Using the pressure to bring the mean nearest-neighbour distance of CrSi2 (P6_222) to a chosen value

We wanted to find the pressure at which CrSi2 (P6_222) had a mean nearest-neighbour distance of 2.465 Å, give or take 0.001 Å. For that we ran optB88-vdW in CP2K. Only the settings 0, 1.5, 3 and 4.5 GPa are admissible for the calculations.

We started at 0 GPa and got 2.477 Å. Since pressure usually brings the atoms closer together, and our value was too high, we went to 1.5 GPa next. It came out at 2.471 Å. The linear estimate from the last two runs put the target at about 3.0 GPa, so we went to 3 GPa, the nearest available setting. That gave 2.465 Å. The run at 3 GPa gave 2.465 Å, which met the target of 2.465 Å. In all we had made three runs.